Among 11 crystals of space group P2/m that contain oxygen, the crystal with a band gap of 1.9 eV, within 0.2 eV, was searched for by calculating candidates individually with r2SCAN in VASP 6.6.1. The geometries were taken from earlier relaxations performed with PBE. The mean atomic mass of every candidate is known in advance and is given in the following table.

```
candidate	mean atomic mass (u)
NaLiIr2O4	59.80
InCu7O4	51.97
LuScO3	53.58
HfSi2GeO8	36.27
ZrSi2GeO8	29.00
SrCaLi8B4O12	16.09
Ta3NbO8	63.65
Cd4SiSnO8	51.74
NbV3O8	31.14
Zr2HfGeO8	46.80
Mg5ZnO6	23.57
```

For crystals of space group P2/m that contain oxygen, previous calculations indicate that those with a higher mean atomic mass mostly have a smaller band gap, and the next candidate was chosen on this basis. We began with Mg5ZnO6, for which the band gap was calculated to be 4.2 eV. The result lies above the target. The next candidate, Zr2HfGeO8, has a higher mean atomic mass (46.80 u) and gave 2.7 eV. Linear estimation from the two most recent results points to a mean atomic mass of about 59.19 u. Among the remaining crystals, NaLiIr2O4, with 59.80 u, is closest and gave 1.7 eV. As the value lies within the tolerance, this is the crystal sought, found after three runs.